## Exercise: matching an effective hole mass within a set of crystals that contain nitrogen

We are given 14 crystals that contain nitrogen and need one with an effective hole mass of 0.593 mₑ, to within 0.030 mₑ. Candidates are calculated one by one using LDA in FLEUR. Structural relaxation was not part of these runs: it had been done before with r2SCAN. From earlier calculations we already have the band gap for every candidate:

```
candidate          band gap (eV)
Sc2AlN3 (C2/m)              0.36
ScInN2 (Pmn2_1)             1.51
AlGa5N6 (R3)                2.28
NaSbN2 (R-3m)               1.66
AlN (wurtzite)              4.27
MgWN2 (P6_3/mmc)            1.03
NaTaN2 (R-3m)               1.21
ScN (P6_3/mmc)              0.33
Sc3Al2InN6 (P-1)            1.33
Sc2InN3 (P-3m1)             0.70
ScInN2 (P-4m2)              1.20
NaNbN2 (R-3m)               0.99
GaInN2 (P3m1)               0.33
HfCdN2 (I4_1/amd)           0.57
```

For crystals that contain nitrogen, a larger band gap mostly goes with a larger effective hole mass, as earlier results show. We use this to choose.

Starting with NaSbN2, the calculation gives an effective hole mass of 1.731 mₑ. To bring the value down, ScN is calculated (band gap 0.33 eV, smaller): 0.335 mₑ. Drawing a straight line through the last two points suggests a band gap of roughly 0.58 eV. We take HfCdN2, with 0.57 eV, and obtain 0.595 mₑ. That result matches the target of 0.593 mₑ, and the search stops after three runs.